We look for the biaxial strain in the (0001) plane at which the minimum direct gap of TlBiS2 (R-3m) reaches 0.37 eV, within 0.01 eV, and answer this with PBE calculations in GPAW. At present the workflow accepts just the settings -0.75, 0, +0.75 and +1.5 %.

The first run, at 0 %, gives 0.44 eV. Too high so far. To learn which way to go, we add a run at +1.5 %, which gives 0.37 eV. The result matches 0.37 eV within the tolerance, and the search stops after two runs.